### Locating the strain along [001] under uniaxial stress at which CdS (zinc blende) attains a given transverse strain

At which strain along [001] under uniaxial stress does the transverse strain of CdS (zinc blende) come to 0.40 %, within 0.04 %? This was determined from PET-OMat-S calculations performed in UPET 0.3.1. Runs are available at -1, -0.5, +0.5 and +1 % and at no other settings.

The first calculation, at −0.5 %, gave 0.21 %.

The value obtained so far was too low. Since a crystal that is stretched in one direction usually shrinks across it, the next run used −1 %, which gave 0.42 %.

The result is within the tolerance, and no further runs were needed. In total the search took two runs.

Interpolating the results, a value of exactly 0.40 % would be expected at approximately −0.952 %.